### How the pressure controls the volume per atom of TiSnTe4 (P-3m1)

Here the task is to find which pressure gives TiSnTe4 (P-3m1) a volume per atom of 25.842 Å³, within 0.200 Å³, and rev-vdW-DF2 calculations in VASP do the work. Now, runs can be done at 0, 1.5, 3, 4.5 and 6 GPa, but not at any other setting.

The first run is at 4.5 GPa, and it comes out at 26.610 Å³. What we have so far is too high. Physics helps here: pressure lowers the volume per atom. Following that, the next setting is 6 GPa, and it gives 25.964 Å³. That result is within the tolerance, and the search ends.